**Finding the pressure that gives YScAlN3 (Imm2) a chosen lattice parameter b**

This section describes a search for the pressure that brings the lattice parameter b of YScAlN3 (Imm2) to 4.65 Å, within a tolerance of 0.01 Å. All runs used BLYP in VASP 6.6.1. Only the settings 0, 4, 8 and 12 GPa are accessible in these calculations.

The search begins at 0 GPa, with a result of 4.74 Å. Our value is too high. We know that pressure usually shortens the lattice parameters, so the next setting to try is 4 GPa, and it yields 4.70 Å.

Fitting a straight line to the last two points gives an estimate of about 9.0 GPa. The next run is at the nearest available setting, 8 GPa, and gives 4.66 Å. That result lies within the tolerance, so the search stops after three runs.